Which of 9 films that contain manganese has a net spin moment per atom of 2.034 μB, within 0.050 μB? The net spin moment per atom is calculated one candidate at a time with RPBE in SIESTA. The crystal structures were relaxed beforehand with PBEsol. The density of states near the Fermi level of each candidate is known from earlier calculations:

```
candidate      crystal structure    film  DOS within 0.2 eV of the Fermi level (states/eV per atom)
Mn3Sn(0001)             P6_3/mmc   4.2 Å                                                      1.187
Mn2Sb(100)                P4/nmm   7.7 Å                                                      0.903
MnNi2Sn(110)             Heusler   8.4 Å                                                      0.613
MnInNi2(110)             Heusler   8.4 Å                                                      0.661
Mn2CdSi(110)              P4/mmm   5.8 Å                                                      0.832
Mn2Fe3(001)                 Fmmm   9.9 Å                                                      1.337
MnFePdSi(110)              F-43m   8.2 Å                                                      0.642
Mn2FeSn(100)                Ama2   4.2 Å                                                      0.932
Mn2Fe2Co(100)               C2/m  11.5 Å                                                      1.138
```

The choice is guided by earlier results for films that contain manganese. In these, the net spin moment per atom is mostly larger where the density of states near the Fermi level is higher.

First candidate: Mn2CdSi(110). Result: 1.413 μB.

The value is below the target, so we pick a higher density of states near the Fermi level. Mn2Fe2Co(100) has 1.138 states/eV per atom and gives 2.130 μB.

The value is above the target, so we pick a lower density of states near the Fermi level. Mn2FeSn(100) has 0.932 states/eV per atom and gives 2.303 μB.

Mn2FeSn(100) did not follow the expected trend. Its result moved away from the target, so the density of states near the Fermi level does not explain everything. The search continues. To bring the value down, a crystal with a lower density of states near the Fermi level is chosen. This is Mn2Sb(100) (0.903 states/eV per atom), which gives 2.020 μB.

This crystal is the one that was looked for.